The biaxial strain in the (110) plane at which CdSe (zinc blende) attains a specified minimum direct gap

For CdSe (zinc blende), the question is which biaxial strain in the (110) plane yields a minimum direct gap of 1.545 eV, within 0.010 eV. The answer is sought through HSE12s calculations performed with VASP. The geometries were not optimised in these runs but taken from relaxations performed with HSE06. The runs were restricted to 0, +0.8, +1.6 and +2.4 %, and no other settings can be evaluated.

A first calculation is made at +1.6 %, with the result 1.473 eV. The value falls short of the target, and one run alone does not indicate the direction of change. A second run at 0 % yields 1.611 eV. The straight line through the previous two results meets the target at about +0.77 %. Taking the nearest available setting, +0.8 %, the value obtained is 1.544 eV. The target is thereby reached within the tolerance, which ends the search after a total of three runs.